This part of the data set asks at which strain along [0001] under uniaxial stress the minimum direct gap of Sn3Se5S (P3m1) reaches 0.87 eV, within 0.01 eV. The answer comes from calculations with r2SCAN+rVV10 in VASP 6.6.1. The calculations use structures that had first been relaxed with PBE+D3(BJ). Within this data set, results can only be looked up at -4.5, -3, -1.5 and 0 %.

The search starts at 0 %, where the result is 1.08 eV. The search started at one end of the available settings. That first value is too high, so the remaining candidates all lie on one side, and -3 % comes next. Its result is 1.02 eV. The result came closer to the target but did not reach it, so the search continues to -4.5 %. There the result is 0.87 eV. That lies close enough to the target of 0.87 eV, so no further runs are needed.